SnAs (rock salt): choosing the share of As replaced by Sb to obtain a given lattice parameter a

The question is at which share of As replaced by Sb the lattice parameter a of SnAs (rock salt) reaches 6.099 Å, to within 0.020 Å. Calculations with VASP at the PBEsol level are used to answer it. Calculations are, however, available only at 0, 25, 50, 75 and 100 %, so the answer must be drawn from these settings alone.

At 75 %, the calculation yields 6.005 Å.
To learn how the value responds, a second calculation is carried out at 25 %, the first having come out too low. It yields 5.821 Å.
The last step went the wrong way, so the next run is at 100 %, on the other side. It gives 6.087 Å.
This agrees with the target of 6.099 Å to within the tolerance, and the search ends after three runs.